We want the biaxial strain in the (0001) plane at which Al2PN (P3m1) has an in-plane stress of −1.844 GPa, give or take 0.400 GPa. The runs below use PET-OMat-S in UPET 0.3.1. For this one, runs can be done at -2, -1, +1 and +2 % and nowhere in between.

The run at +2 % is the starting point, and it yields 3.822 GPa. The value so far is too high. Since more stretching needs more tensile stress, the next setting to try is +1 %, and that gives 1.981 GPa. From the last two results, a straight line hits the target at roughly −1.1 %. The nearest setting, −1 %, gives −1.864 GPa. The result is within the tolerance around the target, which ends the search after three runs.